## A search of crystals that contain tin by mean nearest-neighbour distance

Which of 15 crystals that contain tin has a mean nearest-neighbour distance of 1.948 Å, within 0.040 Å? To find out, I calculated the mean nearest-neighbour distance for one candidate at a time. I used LDA in SIESTA. Each candidate has a known mean atomic mass. These values are given below.

| candidate | mean atomic mass (u) |
|---|---|
| Ti4PdPt3Sn4 (P-43m) | 113.2 |
| SnPb3S4 (Pm) | 108.6 |
| HgSn2PbTe3Se (Amm2) | 138.4 |
| Si2SnO6 (C222) | 30.1 |
| ZrSnS4 (P2/m) | 56.4 |
| Nb3Ge2SnC2 (P3m1) | 70.8 |
| HfNbSn2Te8 (Cm) | 127.5 |
| InCo3Au3Sn (Pmm2) | 125.2 |
| SiSnN2 (P-6m2) | 43.7 |
| V2MoSnO8 (Immm) | 37.0 |
| CuAg4AuSn2 (Amm2) | 116.2 |
| In2NiSn (Heusler) | 101.8 |
| SnO2 (CdI2 type) | 50.2 |
| GeSn2Te2Se (P-3m1) | 107.4 |
| CaSn3 (Cu3Au type) | 99.1 |

We use a trend to guide the search. For crystals that contain tin, earlier results link a higher mean atomic mass to a larger mean nearest-neighbour distance in most cases. The first candidate is HfNbSn2Te8. Its mean nearest-neighbour distance comes out as 2.832 Å. This result is too high. So the next candidate should have a lower mean atomic mass. I chose ZrSnS4, with a mean atomic mass of 56.4 u. It gives 2.546 Å. The last result is above the target. So I looked for a lower mean atomic mass. Si2SnO6 has a mean atomic mass of 30.1 u and gives 1.649 Å. Following a linear estimate, the target should lie at a mean atomic mass of about 38.9 u. No remaining crystal is closer to this than V2MoSnO8, at 37.0 u. Its result is 1.939 Å. The target of 1.948 Å is met within the tolerance. The search over crystals took four runs.